This search looks for the pressure that gives Fe7NiB4 (Amm2) a lattice parameter c of 7.1180 Å, with a tolerance of 0.0040 Å. All runs use PBE in the unnamed code. The available settings are limited to 0, 2.5, 5 and 10 GPa.

At 0 GPa, the first result is 7.1604 Å.

So far the value was too high. The next setting, 2.5 GPa, lies on the side indicated by the fact that pressure usually shortens the lattice parameters. Its result was 7.1375 Å.

A linear estimate points to roughly 4.6 GPa, so the next run is at the nearest setting, 5 GPa. It gives 7.1169 Å.

This is within the tolerance. The search ends after three runs.